**Screening crystals of four elements for a set effective electron mass**

This search runs through 12 crystals of four elements, one r2SCAN calculation in GPAW at a time, until an effective electron mass of 1.004 mₑ, within 0.040 mₑ, turns up. Earlier work has calculated the band gap for all candidates. The table lists them.

```
candidate          band gap (eV)
MgCdSeS (Pmm2)              2.16
NaLaHf2O6 (Amm2)            4.27
Ga5InAs3P3 (P3m1)           1.16
BaSc2TiO6 (R32)             2.39
Na3AgGe2S6 (P1)             1.93
Rb2B2SeS5 (P2_1)            2.43
ZnCd4Se2S3 (Imm2)           1.20
CsRbPt3S4 (Cmcm)            1.74
Al2GaBAs4 (Pmm2)            1.07
SrHfAl2O6 (R32)             4.32
LaLuMgO4 (I4mm)             3.39
Rb2NaInF6 (Fm-3m)           6.44
```

The search draws on a trend in earlier results for crystals of four elements. Those with a larger band gap mostly show a larger effective electron mass.

1. First up is Rb2B2SeS5, yielding 1.585 mₑ.
2. To bring the value down, we try Al2GaBAs4, with a band gap of 1.07 eV, which is smaller. It returns 0.374 mₑ.
3. Drawing a straight line through the latest two points, we expect the target at a band gap of about 1.78 eV. CsRbPt3S4, with 1.74 eV, is the nearest choice and returns 1.010 mₑ.

With that, the search finds its crystal and ends.